## The lattice parameter c of BN (wurtzite) as a function of share of N replaced by P

We want to find the share of N replaced by P at which BN (wurtzite) has a lattice parameter c of 4.15 Å, to within 0.06 Å. The calculations use MACE-MPA-0 in MACE. Keep in mind that the runs are limited to 0, 33.3, 83.3 and 100 %.

A first run at 33.3 % comes out at 4.60 Å. The value is too high, and one run alone does not show the direction, so we add a run at 0 %. Result: 4.18 Å. This lands close enough to 4.15 Å, and we stop.